Finding a target mean nearest-neighbour distance among crystals of space group R3m

The task is to find, among 10 crystals of space group R3m, one whose mean nearest-neighbour distance is 2.275 Å within 0.020 Å. The mean nearest-neighbour distance comes from GFN1-xTB calculations in tblite, run for one candidate at a time.

Here is the mean atomic mass for all candidates, which was known beforehand.

```
candidate   mean atomic mass (u)
In4As3N                     87.3
ScB4P5                      24.3
AlIn6As3P4                  76.0
Ga7As5P2                    66.0
MoSe2                       84.6
Al4GaAsP4                   37.6
Si7SnC8                     25.7
Ge7Sn3                      86.5
Al5P4N                      27.3
Si2GeN4                     26.4
```

Earlier results for crystals of space group R3m show that those with a higher mean atomic mass mostly have a larger mean nearest-neighbour distance. That guides the choice of the next candidate.

1. First up is Ge7Sn3. Its mean nearest-neighbour distance comes out at 2.540 Å.
2. To bring the value down, the next candidate has a lower mean atomic mass: AlIn6As3P4 (76.0 u). The result is 2.546 Å.
3. Against the rule of thumb, AlIn6As3P4 took the value further from the target. Clearly the mean atomic mass does not decide everything, and the search continues. To bring the value down, the next candidate has a lower mean atomic mass: Al4GaAsP4 (37.6 u). The result is 2.398 Å.
4. The result is above the target, so I moved to a crystal with a lower mean atomic mass, namely ScB4P5 at 24.3 u. It gives 2.031 Å.
5. From the last two results, the linear estimate is a mean atomic mass of about 33.1 u. Among those left, Al5P4N is nearest with 27.3 u. It gives 2.284 Å.

This is close enough to 2.275 Å, and the search ends here after five runs.